**Tuning the volume per atom of Zr2CN (C2/m) by biaxial strain in the (001) plane**

This study addressed the biaxial strain in the (001) plane required for a volume per atom of 12.75 Å³ in Zr2CN (C2/m), within 0.03 Å³. The volume per atom was calculated with AM05 using SIESTA. Only the settings 0, +1.2, +2.4 and +3.6 % were available for the calculations.

The starting point was 0 %, with a result of 12.30 Å³.

Because stretching a crystal usually gives it more volume and the last result was too low, the search proceeded to +2.4 %. This run gave 12.75 Å³. This value fell within the tolerance, so the search was concluded after two runs.